**Finding a crystal with a target mean nearest-neighbour distance among crystals that contain arsenic**

The aim was to find, among 8 crystals that contain arsenic, a crystal whose mean nearest-neighbour distance is 2.797 Å to within 0.040 Å. Each candidate was calculated separately using PBE+D3(BJ) in VASP. The candidates and their known mean atomic masses are as follows.

| candidate | mean atomic mass (u) |
|---|---|
| BiAsN2F2 (C2/c) | 58.32 |
| Al2B3AsN6 (Amm2) | 20.45 |
| In3CuAs2Se2 (P-4m2) | 89.47 |
| AlIn4SbAs4 (I-4) | 90.77 |
| CdHgAsI (P3m1) | 128.71 |
| Sb4AsTe4Br (Cm) | 115.23 |
| Sc4SbAs3Te4Se8 (R3m) | 83.43 |
| GaSbAs2 (P-4m2) | 85.33 |

For crystals that contain arsenic, previous results indicate that the mean atomic mass and the mean nearest-neighbour distance tend to rise together: where the mean atomic mass is higher, the mean nearest-neighbour distance is mostly larger as well. This informs the order of candidates.

The first candidate is Al2B3AsN6, with a calculated mean nearest-neighbour distance of 1.575 Å. Too low, so Sb4AsTe4Br was next, as its mean atomic mass of 115.23 u is higher. The result was 2.921 Å. Since the result is above the target, I chose a crystal with a lower mean atomic mass, namely AlIn4SbAs4 (90.77 u), which gave 2.575 Å. After three runs, the search has not found a suitable crystal. The results and the guiding rule place the wanted mean atomic mass between 90.77 u and 115.23 u, yet no candidate left to try lies in that interval. The nearest value came from Sb4AsTe4Br, with 2.921 Å.